We look for the pressure that gives SiGeO4 (P-6m2) a band gap of 4.02 eV, within 0.03 eV. Each run is a PBEsol calculation in GPAW. Only the settings 0, 2, 4 and 8 GPa can be used for the runs.

We start at 0 GPa. The result is 3.85 eV. Our first run took an end setting. The value came out too low. So we can only move in one direction. We try 4 GPa and get 4.19 eV. A straight line through the last two runs reaches the target at about 2.0 GPa. The nearest available setting is 2 GPa. It gives 4.03 eV. This is within the tolerance, so the search ends.